Candidates: 11 crystals that contain nitrogen. Target minimum direct gap 0.732 eV ± 0.100 eV. One calculation per candidate, rev-vdW-DF2, Quantum ESPRESSO. Crystal structures were relaxed with PBEsol before these calculations. Mean atomic mass is available for every candidate:

| candidate | structure | mean atomic mass (u) |
|---|---|---|
| InAlN2 | R3m | 42.5 |
| GeSn5N8 | F-43m | 55.6 |
| AlBN2 | R3m | 16.5 |
| ScAlN2 | R3m | 25.0 |
| ScInN2 | P4/mmm | 46.9 |
| GaAlN2 | R3m | 31.2 |
| CdN2 | I4/mmm | 46.8 |
| YAlN2 | R3m | 36.0 |
| Ge3N4 | Fd-3m | 39.1 |
| Sn3N4 | Fd-3m | 58.9 |
| Zr3N4 | Fd-3m | 47.1 |

Earlier results for crystals that contain nitrogen show that a higher mean atomic mass mostly goes with a smaller minimum direct gap. This guides the choice of candidates here.

Start with Ge3N4: 2.119 eV. Above target. The next candidate, GeSn5N8, has a higher mean atomic mass of 55.6 u and returns 0.356 eV. Estimate by straight line: mean atomic mass ≈ 52.1 u. Next Zr3N4 (47.1 u): 0.727 eV. This is the crystal sought. Search closed.